Goal: among 13 crystals that contain niobium, find one whose elastic constant C11 is 229.5 GPa, allowing 10.0 GPa either way. We run PET-MAD-S 1.6 in UPET for one candidate at a time. The table below lists the formation energy for each candidate, as found in earlier calculations.

| candidate | formation energy (eV/atom) |
|---|---|
| NbPtRh2 (P4/mmm) | −0.668 |
| Nb4As3C (P3m1) | −0.553 |
| Ta3NbC4 (P4/mmm) | −0.724 |
| TiNb3WC5 (R3m) | −0.600 |
| NbCu6Mo (P-6m2) | 0.252 |
| HfTa2Nb2C5 (R-3m) | −0.814 |
| Ta4Nb3C7 (R-3m) | −0.724 |
| NbZn (P4/mmm) | −0.130 |
| Ta6NbC7 (R-3m) | −0.729 |
| NbSi3Ge2C2 (P3m1) | 0.301 |
| Ti3Nb2N5 (R-3m) | −1.648 |
| NbAl2Ir (P4/mmm) | −0.582 |
| ZrNb4C2N3 (R3m) | −1.114 |

For crystals that contain niobium, earlier results suggest that the formation energy and the elastic constant C11 tend to move in opposite directions: a higher formation energy mostly means a lower elastic constant C11. That guides which candidate to try. Our first calculation is for TiNb3WC5. The result is 451.1 GPa. The result is above the target, so we move to a higher formation energy and try NbSi3Ge2C2, at 0.301 eV/atom. It gives 172.3 GPa. A linear estimate from the last two results points to a formation energy of roughly 0.116 eV/atom. The closest remaining candidate is NbCu6Mo, at 0.252 eV/atom, which gives 181.6 GPa. Since that falls short, we go for a lower formation energy. NbZn, with a formation energy of −0.130 eV/atom, gives 216.4 GPa. That is too low. The next candidate, Nb4As3C, has a lower formation energy (−0.553 eV/atom) and gives 271.6 GPa. The search ends here. From the numbers so far and the rule guiding the search, the crystal we want needs a formation energy somewhere between −0.553 eV/atom and −0.130 eV/atom. None of the candidates still untested falls in that range, so we are stopping. The best we saw was NbZn, with 216.4 GPa.